Searching among crystals that contain aluminium for a given formation energy

This section searches 9 crystals that contain aluminium for a crystal with a formation energy of -0.47 eV/atom, to within 0.01 eV/atom. Each candidate in turn is calculated in the unnamed plane-wave code with PBE. Values of the volume per atom, known from earlier calculations, are available for all candidates and are gathered below.

| candidate | volume per atom (Å³) |
|---|---|
| AlGa2As3 (Imm2) | 23.639 |
| Al4In4SbAs3P4 (R3m) | 25.705 |
| AlGa5Sb2As4 (P1) | 25.649 |
| AlGa2In3Sb6 (Cm) | 33.168 |
| AlIn2AsP2 (P3m1) | 25.416 |
| Al2NiCu5 (Pn-3m) | 12.316 |
| Al2FeCo (Heusler) | 11.690 |
| Al6Sb3AsP2 (Cm) | 25.716 |
| Al3Ga2Sb2P3 (R3m) | 24.313 |

For crystals that contain aluminium, earlier results link a larger volume per atom to a higher formation energy in most cases. The choice of the next candidate follows this rule.

The search starts with Al2NiCu5. Its formation energy is -0.22 eV/atom. Since the value exceeds the target, the search moves to Al2FeCo, whose volume per atom of 11.690 Å³ is smaller. Its result is -0.46 eV/atom. The crystal sought is therefore this one, found within the tolerance of the target after two runs.